# The defect formation energy of tungsten vacancies in crystals that contain selenium and a search for a chosen value

This search asks which of 13 tungsten vacancies in crystals that contain selenium reaches a defect formation energy of 3.063 eV, within 0.090 eV. We use PBE+D3(BJ) in VASP 6.6.1 and calculate one candidate at a time. The table below lists the outward shift of the neighbours for each candidate, taken from earlier calculations.

| candidate | crystal structure | defect | mean outward shift of neighbours (Å) |
|---|---|---|---|
| WSeS | P-3m1 | W vacancy (next to 6 S), cell of 35 atoms | 0.02 |
| W2SeS3 | P3m1 | W vacancy (next to 3 S and 3 Se), cell of 23 atoms | -0.04 |
| W3MoSe7S | P3m1 | W vacancy (site 3 of 3), cell of 35 atoms | 0.01 |
| NbWSe2S2 | P3m1 | W vacancy, cell of 23 atoms | 0.01 |
| W2Mo2Se3S5 | P3m1 | W vacancy (site 1 of 2), cell of 35 atoms | 0.05 |
| TaWSe2S2 | P3m1 | W vacancy, cell of 23 atoms | 0.01 |
| W4TeSe7 | Cm | W vacancy (site 4 of 4), cell of 23 atoms | -0.06 |
| WSe2 | P6_3/mmc | W vacancy, −3% biaxial strain in the (0001) plane, cell of 23 atoms | -0.09 |
| TaWSeS3 | P3m1 | W vacancy, cell of 23 atoms | 0.01 |
| TaW2MoSe8 | Pmm2 | W vacancy (site 1 of 2), cell of 23 atoms | 0.02 |
| W4Se7S | P3m1 | W vacancy (site 3 of 4), cell of 35 atoms | 0.01 |
| W4Se3S5 | Pm | W vacancy (site 2 of 4), cell of 23 atoms | -0.03 |
| W3MoSe8 | P-6m2 | W vacancy (site 1 of 2), cell of 35 atoms | -0.04 |

For tungsten vacancies in crystals that contain selenium, earlier results show that the outward shift of the neighbours and the defect formation energy mostly rise together, so that a larger outward shift of the neighbours goes with a higher defect formation energy. We used this trend to pick the next candidate.

First we calculate the W vacancy in W4Se7S, which gives 5.239 eV.

That lies above the target, so we move to the W vacancy in W4TeSe7, which has a smaller outward shift of the neighbours of -0.06 Å. The calculation gives 3.754 eV.

A linear estimate from the last two results points to an outward shift of the neighbours of roughly -0.09 Å. Among the crystals not yet calculated, the W vacancy in WSe2 is nearest at -0.09 Å, and we obtain 3.055 eV.

This is the crystal we were looking for, so the search ends here after three runs.